**Finding the biaxial strain in the (11-20) plane that gives ScGaN2 (P3m1) a chosen band gap**

The question: at which biaxial strain in the (11-20) plane does the band gap of ScGaN2 (P3m1) reach 1.931 eV, within 0.010 eV? Calculations with PBE in VASP 6.6.1 answer it. Only the settings 0, +1, +2 and +3 % are open to us.

The starting point is 0 %. There the value is 2.046 eV.

The search starts at the edge of the range of settings. That first value is already too high. So every remaining candidate lies on one side. Next comes +2 %. The result is 1.926 eV.

That result is close enough to the target of 1.931 eV. The search stops here.

Exactly 1.931 eV would correspond to about +1.92 %, interpolated between the runs.